Calculations with PBE+D2 in Quantum ESPRESSO are used to find the biaxial strain in the (001) plane at which the in-plane stress of MgO (rock salt) equals 5.6 GPa to within 0.6 GPa. Within this work, runs are possible at -1.6, -0.8, +0.8 and +1.6 % and at no other settings.

With -0.8 % as the first setting, the result is -3.1 GPa. It is known that more stretching needs more tensile stress. With the present value too low, the next run therefore uses +1.6 %, which yields 5.3 GPa. Here the tolerance is met, and the search stops after two runs in total.